# Selection of a crystal with a target formation energy from crystals that contain copper

From a set of 14 crystals that contain copper, a crystal with a formation energy of −0.620 eV/atom, allowing a deviation of 0.060 eV/atom, is to be found. Each candidate is calculated individually in VASP at the rev-vdW-DF2 level.

The following table gives the known mean atomic mass of every candidate.

```
candidate    structure  mean atomic mass (u)
BaGaCuP2         I-4m2                    67
CuPbH12N2O6        P-1                    18
Mg3Cu2Cl2O4     I4/mmm                    30
Cu2Ag5Sn5         P3m1                   105
Cu3PbO4             Cm                    58
Cu2ZnSnSe4        P4mm                    78
Al3NiCuIr         P4mm                    66
CuBrCl            Imm2                    60
CuO2          I4_1/amd                    32
Cu2SnPbSe5        P3m1                    94
CdCu2SnO4         P4mm                    53
Mg2CdCuO4         P4mm                    36
TaCuRhRu          P4mm                   112
MgCu3O4           Amm2                    35
```

For crystals that contain copper, it is known from earlier results that a higher mean atomic mass is mostly accompanied by a higher formation energy. This trend is used to select the next candidate.

The search starts with TaCuRhRu, which gives −0.278 eV/atom. A lower mean atomic mass is sought in the next candidate because the last result lies above the target. This leads to Cu2SnPbSe5, with 94 u, which gives −0.204 eV/atom. The calculation of Cu2SnPbSe5 does not follow the rule of thumb, as the result moved away from the target. Other factors besides the mean atomic mass are thus involved, and the search continues. A lower mean atomic mass is sought in the next candidate because the last result lies above the target. This leads to BaGaCuP2, with 67 u, which gives −0.611 eV/atom. This is within the tolerance around the target of −0.620 eV/atom, so this crystal is the one sought. The search is ended after three runs.